This page follows a search among 9 crystals that contain potassium for a band gap of 0.7 eV, within 0.1 eV. Each candidate gets its own revPBE calculation in SIESTA 5.4.2. The crystal structures used here are relaxed beforehand with PBEsol. The known mean atomic mass of every candidate appears in the following table.

```
candidate  structure  mean atomic mass (u)
K2LiBiI6       Fm-3m                105.55
K2CrAgBr6      Fm-3m                 71.75
K2CuBiI6       Fm-3m                111.21
KAgB2H8         P3m1                 14.72
KLaZnH6         P3m1                 27.72
KAl2TlF8        Cmmm                 37.45
K2TaNbO6         R3m                 44.80
K2AuBiI6       Fm-3m                124.55
K2AgWBr6       Fm-3m                 84.93
```

Among crystals that contain potassium, a higher mean atomic mass mostly goes with a smaller band gap, according to earlier results. This guides which candidate we try. For KLaZnH6, the first candidate, we get 1.7 eV. Too high, so we pick K2TaNbO6, with a higher mean atomic mass of 44.80 u, and get 2.0 eV. The result for K2TaNbO6 moves away from the target, against the rule of thumb, so the mean atomic mass does not decide everything. Since the value is too high, we try K2AgWBr6, which has a higher mean atomic mass (84.93 u). It gives 0.0 eV. A straight line through the last two results puts the target at a mean atomic mass of about 70.88 u. Of the crystals left, K2CrAgBr6 comes nearest, with 71.75 u. It gives 0.7 eV. The search therefore ends with this crystal as the one we are looking for.